## Finding the biaxial strain in the (111) plane that gives Mg2OsH6 (Fm-3m) the wanted density

The task is to find the biaxial strain in the (111) plane at which the density of Mg2OsH6 (Fm-3m) reaches 5.8 g/cm³, within 0.1 g/cm³. We answer this with PBEsol calculations in GPAW 26.7.0. The settings we are able to run are -1.5, 0, +1.5 and +3 %, and no others.

At 0 %, our first calculation gives 5.6 g/cm³.

A value that is too low has to be corrected, and because stretching a crystal usually lowers its density, the correction means going to −1.5 %. That run gives 5.8 g/cm³.

That falls within the tolerance, so the search is finished.